Here the search runs over 11 crystals of space group P1 that contain phosphorus. The aim is a shear modulus of 42.57 GPa, within 0.60 GPa, and each candidate is calculated separately with PET-MAD-S 1.6+D3(BJ) in UPET.

The following table gives, for each candidate, the formation energy obtained in earlier calculations.

| candidate | formation energy (eV/atom) |
|---|---|
| Al2Ga8Sb6AsP3 | -0.30 |
| AlGa3In2As3P3 | -0.45 |
| Ga6In6Sb9As2P | -0.24 |
| TaNbP2 | -1.11 |
| Ga6In6Sb9AsP2 | -0.23 |
| AlGa6InAs4P4 | -0.48 |
| AlGa4Sb3AsP | -0.30 |
| Ga2In2Sb2AsP | -0.28 |
| Al2Ga8Sb6As3P | -0.30 |
| AlGa3In2AsP5 | -0.47 |
| AlGa3In2As5P | -0.44 |

Earlier results for crystals of space group P1 that contain phosphorus show that those with a higher formation energy mostly have a lower shear modulus. This guides the choice of the next candidate.

Starting with Ga6In6Sb9As2P, we find a shear modulus of 26.75 GPa. To bring the value up, we move to a lower formation energy and take AlGa3In2As5P, at -0.44 eV/atom. The calculation gives 36.34 GPa. By a linear estimate the target should lie at a formation energy of about -0.57 eV/atom. No remaining candidate is closer than AlGa6InAs4P4, at -0.48 eV/atom, and its result is 42.24 GPa. The result meets the target of 42.57 GPa within the tolerance, and this crystal is the one sought.